### Choosing the biaxial strain in the (001) plane at which ZrHfO4 (P-4m2) attains a required mean nearest-neighbour distance

We want the biaxial strain in the (001) plane at which ZrHfO4 (P-4m2) has a mean nearest-neighbour distance of 2.083 Å, within 0.001 Å. To find it, runs are made with WC in Quantum ESPRESSO 7.5. Calculations can be run only at the following settings: 0, +0.5, +1 and +1.5 %.

At +0.5 %, the starting point, the result is 2.079 Å. So far the result is too low. Given that stretching a crystal usually moves its atoms apart, the setting on the side indicated is +1.5 %, and it yields 2.088 Å. The last two points, joined by a straight line, reach the target at about +0.94 %. The closest available setting, +1 %, gives 2.083 Å. The result falls within the tolerance, so no further runs are needed. In all, three runs were made.